The goal is a transverse strain of 0.980 % for SiTe2 (CdI2 type), give or take 0.100 %. The question is what strain along [1-100] under uniaxial stress gets there. We use rVV10 calculations in Quantum ESPRESSO to find out. Runs were possible at a fixed set of settings only. These were -2.4, -1.2, +1.2 and +2.4 %.

At +2.4 %, the calculation gives -0.970 %.
The search tries -1.2 % next and gets 0.425 %. The reason for this choice is simple. The value was too low, and a crystal that is stretched in one direction usually shrinks across it.
A straight line through the last two runs hits the target at about -2.6 %. The nearest available setting is -2.4 %. It gives 0.971 %.
The value is within the tolerance. No further runs are needed.